The biaxial strain in its plane needed for a given effective electron mass of WMoO6 (single layer)

This section finds the biaxial strain in its plane at which the effective electron mass of WMoO6 (single layer) comes to 0.64 mₑ, within 0.01 mₑ, using calculations with HSE12s in VASP. Calculations are available only at -0.8, 0, +0.8 and +1.6 %.

At 0 %, the first calculation gives 0.52 mₑ. That is too low. To find out which way the value moves, a second run is made at −0.8 %, and it gives 0.47 mₑ. Drawing a straight line through the last two results puts the target near +1.92 %. The run is made at +1.6 %, the nearest available setting, and gives 0.64 mₑ. The target is reached within the tolerance, and the search finishes here.